## GeS2 (single layer): ionisation energy controlled by strain along the line at right angles to a shortest lattice vector under uniaxial stress

To locate the strain along the line at right angles to a shortest lattice vector under uniaxial stress that brings the ionisation energy of GeS2 (single layer) to 6.334 eV (tolerance 0.007 eV), we carried out a series of HSE06@PBE calculations with GPAW. These calculations were performed on structures relaxed earlier with PBEsol. Calculations are available only at the following settings: -1.5, 0, +1.5 and +3 %.

We began at 0 %, which yields 6.295 eV. As the result lies below the target and a single run does not indicate which way to proceed, we tried +1.5 %, which gives 6.317 eV. The straight line through the last two points meets the target at roughly +2.7 %. We therefore ran +3 %, the nearest available setting, and obtained 6.335 eV. With the target of 6.334 eV reproduced within the tolerance, the search is complete.